For WSe2 (P6_3/mmc), we search for the biaxial strain in the (0001) plane that gives a density of 8.974 g/cm³ within 0.020 g/cm³, using rev-vdW-DF2 in VASP 6.6.1. For this question, the data set offers runs at -0.75, 0, +0.75 and +1.5 % and nowhere else.

At 0 %, the first calculation yields 9.178 g/cm³. The value so far is too high. Since stretching a crystal usually lowers its density, the search moves to +0.75 %, which gives 9.074 g/cm³. A linear estimate from the last two runs puts the target near +1.47 %. We run at +1.5 %, the closest setting available, and obtain 8.969 g/cm³. This lies within the tolerance, so the search stops.

The table below lists every run described above, in the order we made them.

| strain (%) | density (g/cm³) |
|---|---|
| 0 | 9.178 |
| 0.75 | 9.074 |
| 1.5 | 8.969 |